Which of 10 zinc-doped crystals has a maximum gap near the Fermi level of 0.34 eV, within 0.07 eV? The maximum gap near the Fermi level is calculated with PBE in the unnamed code, one candidate at a time.

Earlier calculations provide the following distance to the site's neighbours for the candidates.

```
candidate     crystal structure                      defect  mean distance to neighbours (Å)
MgHgS2                    P-4m2  Zn-doped, cell of 32 atoms                             2.38
Ba2NaCu2AgO4                P-1  Zn-doped, cell of 30 atoms                             1.82
AlGa4In3P8                   Pm  Zn-doped, cell of 32 atoms                             2.40
Al2In5AsP6                 Imm2  Zn-doped, cell of 28 atoms                             2.43
Ca2Mg4AsN3                   Cm  Zn-doped, cell of 30 atoms                             2.48
MnAl2O4                  spinel  Zn-doped, cell of 28 atoms                             2.12
Al2InSb3                     Cm  Zn-doped, cell of 24 atoms                             2.68
ScInSi2O7                    C2  Zn-doped, cell of 44 atoms                             2.20
Ga2HgS4                     I-4  Zn-doped, cell of 35 atoms                             2.38
In2O3                      Pbca  Zn-doped, cell of 40 atoms                             2.15
```

Previous results for zinc-doped crystals relate the two properties. Those with a larger distance to the site's neighbours mostly have a smaller maximum gap near the Fermi level, and this directs the choice.

The first candidate is Zn-doped AlGa4In3P8. Its maximum gap near the Fermi level comes out as 1.04 eV.

This is too high, so a crystal with a larger distance to the site's neighbours is next: Zn-doped Ca2Mg4AsN3, with 2.48 Å. It gives 0.35 eV.

This crystal fulfils the condition. The search ends after two runs.